The task is to find the pressure at which Y3AlO6 (R3) has an effective electron mass of 0.662 mₑ, within 0.006 mₑ. Calculations with AM05, run in SIESTA 5.4.2, provide the answer. Before these calculations, the crystal structures were relaxed with PBEsol. The available runs cover 0, 3, 6, 9 and 12 GPa and nothing in between.

We start at 0 GPa and obtain 0.574 mₑ. With the first run at an extreme setting already falling short, the search can move in one direction only. It continues with 3 GPa and obtains 0.608 mₑ. A straight line through the last two runs reaches the target at about 7.8 GPa. The nearest available setting is 9 GPa, which gives 0.666 mₑ. The run at 9 GPa gives 0.666 mₑ, close enough to 0.662 mₑ, and the search ends after three runs.